## Searching crystals that contain boron for a chosen band gap

Out of 13 crystals that contain boron, which one comes to a band gap of 1.6 eV, within 0.2 eV? We check the candidates one after another with r2SCAN in VASP. The crystal structures were relaxed beforehand with PBE, a different method from the one used for these values. Here is the known mean atomic mass for each candidate:

```
candidate	mean atomic mass (u)
KBH4 (F-43m)	9.0
AlBN2 (P3m1)	16.5
TiCrMo2B4 (Amm2)	41.9
GaBPN (Pm)	31.4
LiBS2 (I-42d)	20.5
YGaBN3 (P3m1)	35.2
Hf6AlBSb (P-6)	136.7
Al2GaB2N5 (R3m)	21.5
LuBO3 (R-3c)	46.8
GaB2P3 (P3m1)	30.7
YAlBN3 (P3m1)	28.1
LaB12 (Fm-3m)	20.7
InBAsN (R3m)	53.6
```

Previous results give us a rule of thumb for crystals that contain boron. When their mean atomic mass is higher, their band gap is mostly smaller, and this guides the choice.

1. The first candidate is InBAsN, with a band gap of 0.0 eV.
2. The result is below the target, so we turn to a crystal with a lower mean atomic mass, namely GaBPN (31.4 u), which gives 0.0 eV.
3. Since the value falls short, we look for a lower mean atomic mass and choose KBH4, with 9.0 u. Its result is 6.6 eV.
4. The linear estimate from the last two results is a mean atomic mass of about 26.0 u. That makes YAlBN3, with 28.1 u, the nearest remaining match, and it gives 1.7 eV.

This crystal fits the target of 1.6 eV, and the search ends here.